Which biaxial strain in the (0001) plane brings the density of TlBiSe2 (R-3m) to 8.214 g/cm³, within 0.020 g/cm³? The answer is sought with PBEsol in CP2K. Calculations are available only at the following settings: -2.4, -1.2, 0, +1.2 and +2.4 %.

At 0 %, the result is 8.043 g/cm³. So far the result is too low. It is known that stretching a crystal usually lowers its density. The search therefore continues with -2.4 % and obtains 8.220 g/cm³.

The result is close enough to the target of 8.214 g/cm³, and the search stops here. Exactly 8.214 g/cm³ would follow at about -2.32 %, interpolated between the runs.